### Worked example: finding the biaxial strain in the (001) plane at which GaAlP2 (P-4m2) reaches a chosen strain normal to the plane

Let us find the biaxial strain in the (001) plane at which GaAlP2 (P-4m2) reaches a strain normal to the plane of -1.1 %, to within 0.2 %. We try settings one at a time, calculating each with SevenNet 0.13.0 at the SevenNet-0 level. The available settings are limited to -2, -1, +1 and +2 %.

At +2 %, the first calculation gives -2.4 %. So far the result is too low. Here it helps that a crystal that is stretched in a plane usually gets thinner across it. Following that, we move to -1 %, which gives 1.2 %. Drawing a straight line through the last two points, we expect the target near +0.9 %. We run the closest setting, +1 %, and get -1.2 %. That is within the tolerance of the target, so no further runs are needed.